**On the thickness of a film with (10-10) faces required for a specified electron affinity in InSb (wurtzite)**

Calculations with r2SCAN in VASP are used to find the thickness of a film with (10-10) faces at which the electron affinity of InSb (wurtzite) matches 3.97 eV, with a tolerance of 0.02 eV. Prior to these calculations, the crystal structures were relaxed with PBEsol. Runs were possible at 4, 8, 12 and 15.9 Å only, and the discussion below is confined to these settings.

The search begins at 8 Å, where the result is 3.84 eV. The result is too low. Since one run alone does not indicate the direction in which to proceed, a further calculation follows at 12 Å, which yields 3.87 eV.

Although the change went the right way, it fell short of the target, so the setting is advanced to 15.9 Å. The result there is 3.98 eV. The deviation from the target is within the tolerance. The search is accordingly complete after three runs.